Target: a mean nearest-neighbour distance of 2.4007 Å for SiGe (P-6m2), to within 0.0020 Å, by varying the biaxial strain in the (10-10) plane. Calculations were done with PBE in GPAW. We can carry out calculations at -1.5, -1, -0.5 and 0 %, and at no other settings.

The run at 0 % comes out at 2.4034 Å.

The value so far is too high. Since stretching a crystal usually moves its atoms apart, the next run uses −0.5 %, which gives 2.3956 Å. Neither −0.5 % nor 0 % gets within the tolerance of the target, although 2.4007 Å lies between their results and the two settings are neighbours. The nearer is 0 %, giving 2.4034 Å. Interpolating linearly gives about −0.17 %.